### Finding the biaxial strain in the (0001) plane that gives TiTe2 (CdI2 type) a target Fermi velocity

We want to find the biaxial strain in the (0001) plane at which TiTe2 (CdI2 type) has a Fermi velocity of 4.2 ×10⁵ m/s, to within 0.1 ×10⁵ m/s, using PBE+D3(BJ) in VASP. Only the settings 0, +1, +2 and +3 % are available for runs, so the search is limited to these.

The first run, at 0 %, gives 4.6 ×10⁵ m/s. The first run used the setting at the very end of the range, and its result came out too high. That leaves only the settings on one side of it, so the next run used +2 %, which gave 4.2 ×10⁵ m/s. That meets the target: at +2 % the value is 4.2 ×10⁵ m/s, after two runs in total.